# Selecting among point defects in crystals that contain titanium a crystal with a prescribed maximum gap near the Fermi level

Among 9 point defects in crystals that contain titanium, one is sought whose maximum gap near the Fermi level equals 2.88 eV within 0.10 eV. The candidates are calculated one after the other with HSE06 in the unnamed code. The values of distance to the site's neighbours from earlier calculations are collected in the following table.

<table>
<tr><th>candidate</th><th>crystal structure</th><th>defect</th><th>mean distance to neighbours (Å)</th></tr>
<tr><td>CaTiO3</td><td>Pnma</td><td>S-doped, cell of 40 atoms</td><td>2.2848</td></tr>
<tr><td>TiBi2O5</td><td>Cmc2_1</td><td>S-doped, cell of 32 atoms</td><td>2.2463</td></tr>
<tr><td>TiS2</td><td>Fd-3m</td><td>12.5% Se</td><td>2.5552</td></tr>
<tr><td>Zr3TiO8</td><td>P-43m</td><td>Hf-doped, cell of 48 atoms</td><td>1.9941</td></tr>
<tr><td>MgTi2O5</td><td>Cmcm</td><td>P-doped, cell of 48 atoms</td><td>2.4306</td></tr>
<tr><td>TiO2</td><td>I4_1/amd</td><td>Na-doped, cell of 54 atoms</td><td>2.2893</td></tr>
<tr><td>MgTiNi2Sb2</td><td>I-42d</td><td>6.25% Te</td><td>2.8274</td></tr>
<tr><td>Ti3PbO7</td><td>P2_1/m</td><td>Sn-doped, cell of 44 atoms</td><td>2.4089</td></tr>
<tr><td>BaTiS4</td><td>C2/c</td><td>Nb-doped, cell of 48 atoms</td><td>2.4875</td></tr>
</table>

The choice is guided by earlier results for point defects in crystals that contain titanium: where the distance to the site's neighbours is larger, the maximum gap near the Fermi level mostly takes a smaller value.

The first candidate is S-doped TiBi2O5, whose maximum gap near the Fermi level comes out as 3.60 eV.

As the value exceeds the target, the next candidate should have a larger distance to the site's neighbours. This is Sn-doped Ti3PbO7, at 2.4089 Å, which gives 2.70 eV.

To raise the result, the search moves to a smaller distance to the site's neighbours: Na-doped TiO2, with 2.2893 Å, gives 2.92 eV.

This crystal therefore satisfies the condition, and the search ends after three runs.